This section searches 11 crystals that contain germanium for a formation energy of −0.367 eV/atom ± 0.080 eV/atom. Calculations use PBEsol in VASP 6.6.1, one candidate at a time. The volume per atom of each candidate is known from earlier calculations:

```
candidate           volume per atom (Å³)
GeSnPb2 (P-4m2)                     34.8
ZnBeGeSnP4 (I-4)                    19.7
Pt2Ge (P-62m)                       15.2
Hf2SiGeO8 (Cmm2)                    10.4
W2MoSi5Ge (Cm)                      13.6
ZrHfGe2Se8 (C222)                   27.2
GeSnTe3S (P1)                       31.7
MnAg2GeSe4 (I-42m)                  20.6
WSiGe (Cm)                          14.1
WSiGe (Fdd2)                        14.2
HfGe2SnO8 (P2)                      10.6
```

Earlier results for crystals that contain germanium show that those with a larger volume per atom mostly have a higher formation energy. This guides the choice of candidates.

The search starts with MnAg2GeSe4, which gives −0.058 eV/atom. The value is too high. ZnBeGeSnP4, whose volume per atom is smaller at 19.7 Å³, is calculated next and gives −0.199 eV/atom. Since the value is above the target, Pt2Ge is chosen for its smaller volume per atom (15.2 Å³). Result: −0.372 eV/atom. This crystal fits the search, which ends after three runs.